**ZnSe (zinc blende) and volume per atom: a step-by-step search for a wanted pressure**

Our question is at what volume per atom the pressure of ZnSe (zinc blende) reaches 2.4 GPa, allowing a tolerance of 0.5 GPa. To answer it, we run calculations with revPBE in VASP 6.6.1. Only 20.631, 21.392, 22.757, 23.212 and 24.122 Å³ are available as settings for the runs, and any answer must be chosen from among them.

At 21.392 Å³, the starting point of the search, the result is 8.8 GPa. Since the result so far is too high and since a smaller volume means a higher pressure, the sensible next step is 23.212 Å³. Running it gives 2.7 GPa. That result is close enough to the target, 2.4 GPa, and the search ends after two runs.